In this example we search for a value of the biaxial strain in the (0001) plane. At that value, the strain normal to the plane of ZnNi3O4 (R-3m) should be -1.291 %, give or take 0.200 %. We use PBEsol in VASP for every run. Only the following settings can be chosen for a run: -2, -1, +1 and +2 %.

Our starting point is -2 %. There the calculation gives 2.427 %. The current value is too high. Here the physics helps, since a crystal that is stretched in a plane usually gets thinner across it. The next setting is therefore -1 %. It gives 1.209 %. A straight line through the two latest points crosses the target at roughly +1.1 %. So we go to +1 %, the nearest setting. This gives -1.195 %. This result is within the tolerance. No more runs are needed.